The aim is to find the pressure at which the density of LaFeAsO (P4/nmm) reaches 6.999 g/cm³, to within 0.020 g/cm³. This is determined from calculations with r2SCAN in VASP. Calculations are available only at 0, 1.5, 3 and 6 GPa.

The initial calculation, at 0 GPa, returns 6.902 g/cm³.

At this stage the result is too low. It is known that pressure raises the density, so the search moved to 3 GPa, which gave 7.100 g/cm³.

On a linear estimate from the two latest runs, the target lies near 1.5 GPa. The nearest setting is 1.5 GPa, giving 7.001 g/cm³.

As this is within the tolerance around the target, the search ends.

The runs discussed, in the order in which they were done:

<table>
<tr><th>pressure (GPa)</th><th>density (g/cm³)</th></tr>
<tr><td>0</td><td>6.902</td></tr>
<tr><td>3</td><td>7.100</td></tr>
<tr><td>1.5</td><td>7.001</td></tr>
</table>